## Crystals of four elements: selection by band gap

Question: which of 10 crystals of four elements has a band gap of 2.18 eV, within 0.06 eV? The band gap is calculated with HSE06 in VASP 6.6.1, one candidate at a time. The geometries come from a prior relaxation with r2SCAN+D3(BJ). Each candidate's mean atomic mass, known in advance, is given below.

| candidate | mean atomic mass (u) |
|---|---|
| ScSb3Te2Se4 (Cm) | 98.13 |
| ZrTiP2Cl2 (Pm) | 45.32 |
| BiSbTeSe2 (R3m) | 123.26 |
| Hf4TiSnS12 (P-1) | 70.29 |
| GeSnSe3S (Pm) | 76.72 |
| WMo3Se2S6 (Imm2) | 68.50 |
| GaTlTeSe (R3m) | 120.17 |
| NbIr2BiS8 (Pmn2_1) | 78.57 |
| ZrTiSeS3 (P3m1) | 52.37 |
| Cs2CaH2Cl2 (P4/mmm) | 54.12 |

For crystals of four elements, a higher mean atomic mass has mostly gone with a smaller band gap in earlier results, and the choice follows this. For NbIr2BiS8, the first candidate, the band gap is 0.66 eV. Since the value is too low, the next candidate has a lower mean atomic mass: ZrTiP2Cl2, with 45.32 u. Result: 2.19 eV. This matches the target of 2.18 eV, so this crystal is the one sought. The search ends after two runs.